**Which biaxial strain in the (0001) plane gives HfTi4Se7S3 (P3m1) the wanted in-plane stress**

Aim: find the biaxial strain in the (0001) plane at which HfTi4Se7S3 (P3m1) has an in-plane stress of -2.50 GPa, within 0.40 GPa. Calculations with PBE+D3(BJ) in GPAW. Settings that can be run are limited to -2.4, -1.2, +1.2 and +2.4 %.

The first calculation, at -2.4 %, yields -3.62 GPa. Value too low at this point. Because more stretching needs more tensile stress, the correction points toward +1.2 %. Run at +1.2 %: 1.63 GPa.

The last two runs, joined by a straight line, put the target near -1.6 %. At -1.2 %, the nearest setting, the result is -1.75 GPa. -2.4 % and -1.2 % are adjacent settings. The target -2.50 GPa lies between their results, but neither is within tolerance. Closest: -1.2 %, with -1.75 GPa. Linear interpolation between the two reaches the target at about -1.7 %.